**Finding the share of Ge replaced by C that gives Si2GeSn (Cm) a target mean nearest-neighbour distance**

At which share of Ge replaced by C does the mean nearest-neighbour distance of Si2GeSn (Cm) reach 2.3184 Å, within 0.0200 Å? This is answered here by calculations with PBEsol in GPAW. For reference, the available settings are 0, 33.3, 66.7 and 100 %, and no others.

The search starts at 66.7 %, with a result of 2.1676 Å. The first value falls short of the target. A second run at 33.3 % shows the direction of change and gives 2.3154 Å. This lies within the tolerance, so the search ends after two runs.